We search 12 crystals that contain germanium for one with an electronic permittivity of 5.760, within 0.200, and calculate the electronic permittivity with r2SCAN+D3(BJ) in the unnamed code for one candidate at a time.

The following table collects the band gap of the candidates from earlier calculations.

| candidate | structure | band gap (eV) |
|---|---|---|
| Hf2GeN4 | I-42d | 2.1 |
| Zn2Ge2AsP3 | C2 | 1.3 |
| Ba2SiGeN4 | I-4 | 2.8 |
| Ba2GeO4 | I4/mmm | 3.2 |
| ThGeO4 | I4_1/a | 4.9 |
| HfGe5N8 | I-4 | 2.0 |
| Hf2SiGeO8 | I-4m2 | 5.7 |
| HfGeO4 | P6_3mc | 5.2 |
| GeO2 | P6_222 | 4.1 |
| La2MgGeO6 | R-3 | 4.9 |
| MgGeP2 | I-42d | 1.7 |
| GeC | P3m1 | 2.4 |

Among crystals that contain germanium, a larger band gap mostly goes with a lower electronic permittivity, according to earlier results. The search uses this to pick candidates.

First we calculate Hf2GeN4 and obtain 6.891. The result is too high, so we move to a crystal with a larger band gap: Ba2SiGeN4, with 2.8 eV. It gives 5.660. This crystal meets the criterion, and the search closes.